The task: find which of 12 crystals that contain hafnium reaches a density of 8.3 g/cm³, within 0.2 g/cm³, calculating one candidate at a time with r2SCAN in VASP. Each candidate comes with a known mean atomic mass, listed below.

| candidate | mean atomic mass (u) |
|---|---|
| NaHf2BiO6 (Fm-3m) | 68.49 |
| Mg2HfGeO6 (R3) | 39.57 |
| Hf3VO8 (P-4m2) | 59.53 |
| Cs2HfPCl (P-6m2) | 102.15 |
| Hf2TaC (Imm2) | 137.49 |
| BaNaHfBiO6 (P4/nmm) | 64.38 |
| HfCrC2 (P4/mmm) | 63.63 |
| HfO2 (P4_2/nmc) | 70.16 |
| HfTiGeO6 (Imm2) | 43.89 |
| HfMoC2 (R-3m) | 74.62 |
| HfNi4Sn (F-43m) | 88.66 |
| Sr2HfTiO6 (C2/m) | 49.76 |

Among crystals that contain hafnium, a higher mean atomic mass mostly goes with a higher density, according to earlier results. The search uses this. The search starts with HfTiGeO6: 7.5 g/cm³. Too low. Moving to a higher mean atomic mass, the next candidate is Sr2HfTiO6 (49.76 u), which yields 6.5 g/cm³. Against the rule of thumb, Sr2HfTiO6 moved the result away from the target. The mean atomic mass alone does not decide, and the search continues. To bring the value up, we pick NaHf2BiO6, whose mean atomic mass of 68.49 u is higher. This yields 8.4 g/cm³. With 8.4 g/cm³, NaHf2BiO6 meets the target of 8.3 g/cm³ after three runs.